### Biaxial strain in the (0001) plane as a control on the volume per atom of Ga4TeSe2S (P3m1)

For Ga4TeSe2S (P3m1), we search for the biaxial strain in the (0001) plane that yields a volume per atom of 22.880 Å³ within 0.050 Å³, running LDA calculations in SIESTA. Runs are available at -3.6, -2.4, -1.2 and 0 % and at no other settings.

We begin at 0 % and obtain 23.988 Å³.

The value so far is too high. Since stretching a crystal usually gives it more volume, the search moves to -1.2 %, which gives 23.632 Å³.

Drawing a straight line through the two latest results puts the target near -3.7 %. At -3.6 %, the closest setting on offer, the result is 22.903 Å³.

With this result inside the tolerance, the search concludes.

The runs discussed above appear in order in the following table.

| strain (%) | volume per atom (Å³) |
|---|---|
| 0 | 23.988 |
| -1.2 | 23.632 |
| -3.6 | 22.903 |